The target is a Debye temperature of 533.05 K, within 10.00 K. The candidates are 14 crystals that contain aluminium. They are calculated one after the other with PET-OMat-S in UPET 0.3.1.

For each candidate, the volume per atom is known from earlier calculations. The table shows these values.

| candidate | volume per atom (Å³) |
|---|---|
| AlGaBiP (P1) | 26.70 |
| Al4GaAs5 (Imm2) | 23.60 |
| AlIn5P6 (Pm) | 25.39 |
| Mg3Al (Cu3Au type) | 21.02 |
| Ti4AlSi4Ge3 (C2) | 15.17 |
| MnAl3 (Cu3Au type) | 14.47 |
| NbAlCoNi (P4mm) | 13.04 |
| Ti3AlCoNiRh2 (Amm2) | 13.98 |
| La3Al2FeO9 (Cmmm) | 11.19 |
| Sr6AlGaN6 (P-6) | 19.58 |
| Al3CuAg (P3m1) | 16.57 |
| AlGa2BiP4 (Pm) | 23.18 |
| LaAl3Ni (I4mm) | 19.33 |
| Al2CoRu (P4/mmm) | 12.66 |

For crystals that contain aluminium, volume per atom and Debye temperature mostly move in opposite directions in earlier results. A larger volume per atom thus points to a lower Debye temperature. This rule is limited to crystals that contain aluminium.

We start with AlIn5P6, which gives 313.27 K. Below target. We move to a smaller volume per atom and calculate Al3CuAg, at 16.57 Å³. This gives 267.26 K. Contrary to the rule of thumb, Al3CuAg moved the result away from the target. The volume per atom does not account for everything. More candidates follow. Since the result is too low, the next choice is Al2CoRu, with a smaller volume per atom of 12.66 Å³. The calculation gives 541.61 K. After three runs, Al2CoRu reaches 541.61 K, which meets the target of 533.05 K.